The task is to find, among 9 crystals of space group C2/m that contain sulfur, a crystal whose longitudinal speed of sound is 6.283 km/s within 0.100 km/s. The calculations use r2SCAN in the unnamed code. They are done one candidate at a time.

Previous calculations already give one property for each candidate. That property is the volume per atom. The table shows it.

\begin{tabular}{lr}
\hline
candidate & volume per atom (Å³) \\
\hline
Cd5PbS6 & 21.265 \\
CdPbS2 & 23.462 \\
Ca6Ge2SO & 24.374 \\
Ca2Mg4Te3S3 & 24.396 \\
Ca2Mg4TeS5 & 20.830 \\
CdPb5S6 & 25.636 \\
Al2NiS4 & 16.621 \\
Ca2Mg4Te5S & 26.783 \\
Ti2NiS4 & 16.016 \\
\hline
\end{tabular}

We know something from earlier results. In crystals of space group C2/m that contain sulfur, the longitudinal speed of sound is mostly lower when the volume per atom is larger. The search uses this.

1. Starting with CdPb5S6, we obtain 3.579 km/s.
2. Below the target, so we move to a smaller volume per atom. Al2NiS4 (16.621 Å³) yields 6.479 km/s.
3. Above the target, so we move to a larger volume per atom. Cd5PbS6 (21.265 Å³) yields 4.394 km/s.
4. Too low. The next choice is Ca2Mg4TeS5, whose volume per atom is smaller, at 20.830 Å³. Its result is 6.292 km/s.

That crystal meets the target of 6.283 km/s. The search ends after four runs.